### Crystals of space group P4/nmm that contain sulfur screened by density

Starting from 15 crystals of space group P4/nmm that contain sulfur, candidates were calculated one by one with PET-OMAD-S in UPET 0.3.1 to find one with a density of 5.186 g/cm³, within 0.200 g/cm³. The mean atomic mass of every candidate was already known and is listed below.

```
candidate,mean atomic mass (u)
LaCuSO,62.6
ZrPbS,110.2
SrAgSF,61.6
BaNiS2,65.0
ZrSiS,50.5
Mg2SeS,39.9
CsNaS,62.7
LaAgSO,73.7
BaCuSF,63.0
KLiS,26.0
BaAuSF,96.3
NaLiS,20.7
BaAgSF,74.1
HfSiS,79.5
RbLiS,41.5
```

Earlier results for crystals of space group P4/nmm that contain sulfur showed that those with a higher mean atomic mass mostly had a higher density. This guided the choice of candidates.

First, SrAgSF was calculated, giving 5.641 g/cm³.

The result was above the target, and the next candidate was chosen with a lower mean atomic mass. This was RbLiS (41.5 u), which gave 3.014 g/cm³.

The value fell short of the target, so the search moved to a higher mean atomic mass, taking ZrSiS (50.5 u). It gave 5.058 g/cm³.

The search ended here, since this crystal was the one being looked for.